For 15 films with (110) faces, the electron affinity is computed candidate by candidate with WC in GPAW 26.7.0 until one reaches 4.28 eV within 0.10 eV. The calculations used structures relaxed at the PBEsol level.

Earlier calculations give the band gap of each candidate:

```
candidate       crystal structure                     film  band gap (eV)
BN(110)               zinc blende                   10.2 Å            2.4
Rb2Tl3I5(110)                   –  15 Å, Rb at the surface            1.7
ZrO2(110)                       –   7 Å, Zr at the surface            3.1
BP(110)               zinc blende                   14.4 Å            0.4
SiGe(110)             zinc blende          9.8 Å, H-capped            1.1
CdS(110)              zinc blende                   10.3 Å            1.6
Hg2TeSe(110)                    –   9 Å, Te at the surface            0.5
K2Tl3I5(110)                    –   15 Å, K at the surface            1.7
Zr3W2O10(110)                   –    7 Å, W at the surface            0.2
Si(110)                   diamond          9.6 Å, H-capped            1.0
InSb(110)             zinc blende                   18.4 Å            0.4
Zr3Hf2O10(110)                  –   7 Å, Hf at the surface            3.3
Li2S(110)            antifluorite                   12.0 Å            3.5
Zr3Sn2O10(110)                  –   7 Å, Sn at the surface            2.6
NaCl(110)               rock salt                    7.9 Å            4.4
```

Among films with (110) faces, previous calculations indicate that those with a larger band gap mostly have a smaller electron affinity, which is used to select the next candidate.

The first calculation, for Zr3Hf2O10(110), yields 2.77 eV. The value falls short of the target. SiGe(110), whose band gap is smaller at 1.1 eV, is calculated next. It gives 3.32 eV. The last value lies below the target. Moving to a smaller band gap, Zr3W2O10(110) (0.2 eV) is calculated, and 4.79 eV is obtained. Linear estimate: band gap of about 0.5 eV. Among the remaining candidates, Hg2TeSe(110) (0.5 eV) is nearest and yields 4.32 eV. This crystal meets the criterion. The search ends after four runs.